Which of these 11 crystals that contain neodymium reaches a net spin moment per atom of 0.390 μB, within 0.050 μB? We find out by running PBE in VASP on one candidate after another. We start from known values. Earlier calculations give the following densities of states near the Fermi level:

```
candidate              DOS within 0.2 eV of the Fermi level (states/eV per atom)
NdFe2Sb2 (I4/mmm)                                                          1.478
Nd2VCrO6 (P4/mmm)                                                          1.531
NdCoNi2B4 (Pm)                                                             0.786
NdTe (rock salt)                                                           2.529
NdGa (Cmcm)                                                                2.478
NdY (R-3m)                                                                 3.602
NdPdBi (half-Heusler)                                                      2.119
NdSn2Pb (P4/mmm)                                                           1.748
Nd2TiAlO6 (P4/mmm)                                                         1.067
LiNdHg2 (Heusler)                                                          2.099
NdGaGe (P-6m2)                                                             1.437
```

Earlier results for crystals that contain neodymium show that those with a higher density of states near the Fermi level mostly have a larger net spin moment per atom. We use this to guide the choice. Our first calculation, for NdSn2Pb, gives 0.886 μB. Since the result is above the target, we pick NdCoNi2B4, with a lower density of states near the Fermi level of 0.786 states/eV per atom. Result: 0.413 μB. That is within the tolerance, so the search is over.